### Search over biaxial strain in the (100) plane for a target volume per atom of Ga3In3Sb2N4 (Cm)

This search looks for the biaxial strain in the (100) plane that gives Ga3In3Sb2N4 (Cm) a volume per atom of 18.403 Å³ ± 0.060 Å³. The runs are made with PBEsol in VASP 6.6.1. The available settings are limited to -3, -1.5, 0, +1.5 and +3 %.

At 0 %, the first calculation gives 17.745 Å³. So far the value is too low. It is known that stretching a crystal usually gives it more volume. This points to +3 % as the next setting. The result is 18.398 Å³. The result is close enough to the target. No further runs are needed.